## The volume per atom across crystals that contain zinc and the search for a target value

The task is to find, among 11 crystals that contain zinc, a crystal whose volume per atom is 31.6 Å³ within 0.5 Å³. The calculations use LDA in CP2K. They are done one candidate at a time. We already know the mean atomic mass of every candidate. It is listed below:

| candidate | mean atomic mass (u) |
|---|---|
| ZnHg2Te3 (Imm2) | 141.6 |
| Zn5CdS6 (P3m1) | 52.6 |
| Zn2CdHgSe2S2 (P3m1) | 83.2 |
| ZnCd2SnO4 (Pmm2) | 59.1 |
| MgZnSeS (R3m) | 50.2 |
| ZnSnPbS4 (R3m) | 74.2 |
| Zn3Al3SbAs2Se3 (Cm) | 65.5 |
| Zn3Bi2 (Pn-3m) | 122.8 |
| ZnGeN2 (Pna2_1) | 41.5 |
| ZnSnSe2 (P-4m2) | 85.5 |
| Zn4SeS3 (P3m1) | 54.6 |

Earlier results for crystals that contain zinc show a trend. Those with a higher mean atomic mass mostly have a larger volume per atom. We use this to guide the choice.

The first candidate is ZnGeN2. Its volume per atom comes out as 11.0 Å³. The result is too low. ZnHg2Te3 has a higher mean atomic mass, namely 141.6 u. It comes out at 31.6 Å³. The target was 31.6 Å³. This crystal meets it, so the search stops here.